The task was to find the biaxial strain in its plane at which the band gap of PtSn2Se2S4 (single layer) reached 1.244 eV, within 0.009 eV. This was determined with PBEsol calculations in SIESTA 5.4.2. The available runs covered -1.6, -0.8, 0, +0.8 and +1.6 %, and nothing in between or beyond.

Run one was done at 0 % and gave 1.329 eV. The result exceeded the target, and a single run did not show which way to go. A second run at -0.8 % gave 1.286 eV. By linear estimate from the two latest runs, the target lay near -1.58 %. The next run used -1.6 % and gave 1.238 eV. The tolerance was met, and the search ended here.